Which of the films with (11-20) faces has the electron affinity we need

My goal was to find, among 12 films with (11-20) faces, one whose electron affinity comes to 3.502 eV within 0.080 eV. I ran PBEsol+D3(BJ) calculations in GPAW for one candidate at a time. The structures themselves come from an earlier relaxation with PBEsol.

From earlier calculations, the band gap of each candidate is already known:

\begin{tabular}{lrrr}
\hline
candidate & crystal structure & film & band gap (eV) \\
\hline
Al2GaAsP2(11-20) & P3m1 & 7.8 Å & 1.165 \\
MgZnTe2(11-20) & P3m1 & 11.0 Å & 2.082 \\
Ga2PN(11-20) & P3m1 & 7.0 Å & 1.118 \\
GaCuSO(11-20) & P3m1 & 3.5 Å & 1.517 \\
Ga2SbAs(11-20) & – & 8 Å, As at the surface & 0.806 \\
Ga2AsP(11-20) & P3m1 & 7.8 Å & 1.554 \\
In2PN(11-20) & P3m1 & 7.6 Å & 0.708 \\
ZnCdSeS(11-20) & R3m & 8.1 Å & 1.748 \\
In4AsP3(11-20) & – & 10 Å, As at the surface & 0.962 \\
MgCdTeS(11-20) & P3m1 & 4.3 Å & 2.796 \\
Li2BrF(11-20) & – & 8 Å, F at the surface & 4.875 \\
Li2IBr(11-20) & – & 8 Å, I at the surface & 4.551 \\
\hline
\end{tabular}

Among films with (11-20) faces, a larger band gap has mostly gone with a smaller electron affinity in earlier results. I let that steer which candidate to try. I started with MgCdTeS(11-20), whose electron affinity came out at 3.352 eV. That was too low. I tried MgZnTe2(11-20) next, with a band gap of 2.082 eV, which is smaller, and found 3.456 eV. So this one fits, and I did not need to look further.